To find the strain along [001] under uniaxial stress that brings the band gap of NaTaO3 (Pnma) to 2.631 eV (tolerance 0.002 eV), we ran a series of PBE calculations in VASP 6.6.1. Within this study, runs can be made at -2, -1, 0, +1 and +2 % and at no other setting.

The first run, at +2 %, gives 2.538 eV. +1 % was tried next, because the first run, made at the end of the range of settings, gave a value that was too low and left candidates on one side only. It gave 2.582 eV.

The linear estimate from the last two runs is about -0.1 %. Choosing the nearest setting, 0 %, gives 2.619 eV. Moving further in the same direction, to -1 %, yields 2.630 eV. Since this result is within the tolerance, no further runs were needed. In total, the search took four runs.